**Finding a crystal with a chosen band gap among crystals that contain boron**

Which of 12 crystals that contain boron has a band gap of 0.45 eV, within 0.06 eV? To answer this, candidates are calculated one after another with PBE+D3 in CP2K 2026.2. Values of formation energy from earlier calculations are collected for all candidates in the following table.

| candidate | structure | formation energy (eV/atom) |
|---|---|---|
| In2B3As5 | Imm2 | 0.14 |
| AlB5P6 | Amm2 | 0.07 |
| In2BP3 | I-4m2 | 0.02 |
| Al2B2AsN3 | Pmm2 | -0.41 |
| AlBPN | P3m1 | -0.83 |
| BP | wurtzite | -0.49 |
| Ga2BP3 | P3m1 | -0.26 |
| B3SbAsP | P3m1 | 0.08 |
| GaBSbP3 | P3m1 | 0.09 |
| InB3Sb2P2 | Pm | 0.15 |
| BaSrLi2B6S12 | P1 | -1.02 |
| InB6Sb7 | Fmm2 | 0.89 |

For crystals that contain boron, earlier results show that a higher formation energy mostly goes with a smaller band gap, and the choice of candidates followed this trend.

For the first candidate, GaBSbP3, the result is 0.00 eV.

Because this is too low, we move to a lower formation energy and calculate Ga2BP3, whose formation energy is -0.26 eV/atom. This gives 0.87 eV.

From a straight line through the last two results, the target should lie at a formation energy of about -0.09 eV/atom. In2BP3, at 0.02 eV/atom, is the nearest of those left and gives 0.29 eV.

The target was 0.45 eV. Judging by the results and the guiding rule, this requires a formation energy from -0.26 eV/atom to 0.02 eV/atom. No candidate left to try has a value in this window, so the search stops. The nearest value found was 0.29 eV, for In2BP3.